This section determines the share of Ti replaced by V for which TiS2 (rutile) has a lattice parameter c of 3.16 Å, with a tolerance of 0.01 Å. The calculations were done with the unnamed plane-wave code at the PBEsol level. Runs are limited to 0, 25, 50, 75 and 100 %.

At 50 %, the calculated value is 3.23 Å. The result exceeds the target. A second run at 100 %, needed to establish the direction, yields 3.13 Å. A straight line through the last two points meets the target at about 85 %, so the next run is at 75 %, the nearest available setting. It gives 3.18 Å. Of the available settings, 75 % and 100 % are neighbours whose results lie on either side of the target of 3.16 Å, both outside the tolerance. 75 % gives the closest value, 3.18 Å. The target would be reached at about 85 % on a straight line between the two results.